Screening of crystals of space group P-6m2 that contain oxygen by density of states near the Fermi level

Candidates: 8 crystals of space group P-6m2 that contain oxygen. Wanted: a density of states near the Fermi level of 0.30 states/eV per atom, tolerance 0.02 states/eV per atom. The density of states near the Fermi level is computed candidate by candidate with PBEsol in the unnamed plane-wave code. Earlier calculations give the volume per atom for every candidate. These values are listed here.

| candidate | volume per atom (Å³) |
|---|---|
| Y2MnFeO6 | 12.246 |
| In2CdSnO6 | 13.729 |
| Y2AlCoO6 | 11.728 |
| Y2MnCoO6 | 12.006 |
| Y2CrCoO6 | 11.981 |
| Y2CoNiO6 | 11.814 |
| In2CdGeO6 | 13.036 |
| HfIn2CdO6 | 13.732 |

The search relies on earlier results for crystals of space group P-6m2 that contain oxygen. In these, the density of states near the Fermi level is mostly lower where the volume per atom is larger. Y2CoNiO6 is calculated first. It gives 0.70 states/eV per atom. That is too high. Next comes a crystal with a larger volume per atom: In2CdGeO6, at 13.036 Å³. It gives 0.08 states/eV per atom. That is too low. Next comes a crystal with a smaller volume per atom: Y2MnFeO6, at 12.246 Å³. It gives 0.29 states/eV per atom. With 0.29 states/eV per atom, Y2MnFeO6 meets the target. Three runs were needed.